For Pd (fcc), we look for the biaxial strain in the plane normal to [111] that brings the shortest interatomic distance to 2.744 Å, to within 0.003 Å, using r2SCAN calculations in the unnamed code. Runs can be done only at -2.5, -2.08, -1.67, -1.25, -0.83, -0.42 and 0 %, and at no other settings.

The first run, at 0 %, gives 2.765 Å. The value so far is too high. Since stretching a crystal usually moves its atoms apart, the next run uses -0.42 %, which gives 2.753 Å.

Using a straight line through the two latest runs, the estimate is about -0.73 %. The nearest setting available is -0.83 %. Result: 2.742 Å. Close enough to 2.744 Å, so no further runs are needed.